**Locating the pressure at which CaHf2PbO6 (Amm2) reached the desired minimum direct gap**

For CaHf2PbO6 (Amm2), the aim was to find the pressure at which the minimum direct gap came to 3.69 eV, to within 0.02 eV. This was done by calculations with r2SCAN, using GPAW. No settings other than 0, 2.5, 5 and 10 GPa could be used for the runs.

A first run was made at 10 GPa. It gave 3.46 eV.

The opening run sat at the limit of the available settings and fell short of the target. With every remaining setting lying on one side, 2.5 GPa followed and gave 3.69 eV. This result met the target of 3.69 eV within the tolerance, which ended the search after two runs.